### Biaxial strain in the (100) plane needed for a target volume per atom of Ti3TaNb4Ru8 (P4mm)

The question is at which biaxial strain in the (100) plane the volume per atom of Ti3TaNb4Ru8 (P4mm) comes to 15.71 Å³, within 0.01 Å³. The runs use PET-OMat-S in UPET. The available settings are -0.5, 0, +0.5 and +1 %. No other setting can be run.

First run at 0 %. Result: 15.53 Å³. The value is too low. We know that stretching a crystal usually gives it more volume. So we move to +0.5 %. The result is 15.61 Å³. Drawing a straight line through the last two results points to about +1.13 %. The next run is at +1 %, the nearest possible. It gives 15.70 Å³. This is within the tolerance. The search ends.